**Density across crystals that contain tellurium: progress toward a match**

The question for this part of the work was which of 11 crystals that contain tellurium reaches a density of 7.751 g/cm³, within 0.200 g/cm³. We answered it with PET-MAD-S 1.6 calculations in UPET, one candidate after another. Below, each candidate appears with its mean atomic mass, which was available from the outset.

```
candidate       structure  mean atomic mass (u)
Mg3CdTe3S            Pmm2                  75.0
Ta4AlTe4Se4         F-43m                 121.3
Mg2ZnCd2Hg3Te8         Cm                 122.6
CuSbTe2               R3m                 110.1
Zn3HgTe2Se2          P3m1                 101.2
ZnTe            NiAs type                  96.5
Ge4Sn4Te7Se            Cm                 108.6
GaIn3Te4             I422                 115.6
Mg4Te2SeS              Pm                  57.9
ZrWTe4                 Pc                 130.9
Sc2GeTe2S2           Imm2                  68.8
```

Since earlier work on crystals that contain tellurium found that a higher mean atomic mass usually accompanies a higher density, the candidates were chosen with this in mind.

The search opened with ZnTe, which gave 6.701 g/cm³. This is too low, so we turned next to a crystal with a higher mean atomic mass, namely GaIn3Te4, whose mean atomic mass is 115.6 u. It gave 5.966 g/cm³. The result for GaIn3Te4 moved away from the target, contrary to the rule of thumb, so the mean atomic mass is evidently not all that counts. We continued the search from there. As that fell short of the target, ZrWTe4 followed, a crystal with a higher mean atomic mass (130.9 u), and it gave 7.791 g/cm³. That matches the target of 7.751 g/cm³, and the search was complete.